Finding the pressure that gives GaAgSO (P3m1) the wanted density

So here's the problem: for GaAgSO (P3m1), what pressure gives a density of 6.08 g/cm³, to within 0.03 g/cm³? We'll work it out with SevenNet-l3i5 calculations in SevenNet 0.13.0. Runs exist for 0, 2.5, 5 and 7.5 GPa. Those are the only settings we can pick from.

At 0 GPa, the first calculation comes out at 5.58 g/cm³. The value so far is too low. We know that pressure raises the density, so the next setting should lie on the side that corrects this. That points to 2.5 GPa, which gives 5.76 g/cm³. If we draw a straight line through the last two runs, it reaches the target at about 6.9 GPa. The nearest setting we can use is 7.5 GPa, and that gives 6.10 g/cm³. That meets the target of 6.08 g/cm³ within the tolerance. The search took three runs in total.

The table below gathers the runs we just walked through, listed in the order they were done.

<table>
<tr><th>pressure (GPa)</th><th>density (g/cm³)</th></tr>
<tr><td>0</td><td>5.58</td></tr>
<tr><td>2.5</td><td>5.76</td></tr>
<tr><td>7.5</td><td>6.10</td></tr>
</table>